Question: at which biaxial strain in the (001) plane does the volume per atom of ZrN (rock salt) reach 11.71 Å³, within 0.06 Å³? I answer it with RPBE calculations in the unnamed plane-wave code. Runs are possible at -3, -1.5, 0, +1.5 and +3 % only, so I have to work with those points.

At 0 % the first run gives 12.31 Å³.

Stretching a crystal usually gives it more volume. With the current value too high, that points me to −3 %, and the run there gives 11.75 Å³.

That is within the tolerance, so I stop here after two runs.